# Finding a crystal with a given longitudinal speed of sound among crystals of space group Pc

The aim is to find a crystal among 8 crystals of space group Pc whose longitudinal speed of sound is 4.597 km/s, accurate to 0.100 km/s. Candidates are run one at a time with PET-OMat-S in UPET 0.3.1. The following table lists the candidates together with their mean atomic mass, known beforehand.

| candidate | mean atomic mass (u) |
|---|---|
| ZrVO4 | 34.36 |
| Mg2GeSnN4 | 37.00 |
| Fe3CoB4 | 33.71 |
| Zn2GeSnN4 | 47.27 |
| ZnSiSbAs | 72.54 |
| TiVO4 | 27.13 |
| AlGaAg2Te4 | 102.86 |
| Li2AlGaSe4 | 53.31 |

In earlier work on crystals of space group Pc, the longitudinal speed of sound has generally been lower where the mean atomic mass is higher, so we pick candidates with that in mind. A first calculation, for Fe3CoB4, yields a longitudinal speed of sound of 7.803 km/s. Since the value is too high, a crystal with a higher mean atomic mass comes next. That is ZnSiSbAs, at 72.54 u, and it yields 4.560 km/s. This is the crystal in question, found after two runs.